This section reports on a search for the pressure at which KCl (rock salt) attains a density of 2.23 g/cm³, with a tolerance of 0.03 g/cm³. All runs use PBEsol in Quantum ESPRESSO. Calculations can be carried out only at the following settings: 0, 2, 4 and 8 GPa.

The initial run was made at 0 GPa and produced 2.05 g/cm³.

Because pressure raises the density, a value that is too low indicates which side of the range to pursue. The run at 2 GPa was chosen on that basis and yields 2.24 g/cm³.

This lies within the tolerance of the target, and the search is concluded after two runs.

Between the runs, an interpolation places the exact value of 2.23 g/cm³ at about 1.89 GPa.